**Finding the pressure that gives CoNiRuSi6 (Imm2) the wanted lattice parameter b**

For CoNiRuSi6 (Imm2), we search for the pressure that gives a lattice parameter b of 5.5593 Å within 0.0050 Å, calculating each setting with PBEsol in GPAW. Keep in mind that calculations are available only at 0, 4, 8 and 16 GPa, so the answer has to be one of these settings.

Starting at 16 GPa, we find 5.4500 Å. So far the result is too low. Recall that pressure usually shortens the lattice parameters. Following that, we try 4 GPa next and obtain 5.5265 Å. A straight line through the last two runs reaches the target at about -1.1 GPa. The nearest available setting is 0 GPa, which gives 5.5569 Å. This meets the target of 5.5593 Å within the tolerance, so no further runs are needed.